Search for the biaxial strain in the (110) plane at which ZrO2 (P4_2/nmc) reaches a given band gap

At which biaxial strain in the (110) plane does the band gap of ZrO2 (P4_2/nmc) reach 4.041 eV, within 0.008 eV? Calculations with BLYP in Quantum ESPRESSO answer this. Structure relaxation was done separately, with PBE. Calculations can be run at -3.6, -2.4, -1.2 and 0 % and at no other settings.

The search starts at 0 % with a result of 4.058 eV. The first run was made at an end of the range, and its value exceeds the target. This leaves settings on one side only, and -1.2 %, run next, gives 4.018 eV. The search ends without a match: the results for -1.2 % and 0 %, adjacent settings, lie on either side of 4.041 eV, yet both miss the tolerance. 0 % comes closest, giving 4.058 eV. Interpolating linearly between them gives about -0.5 %.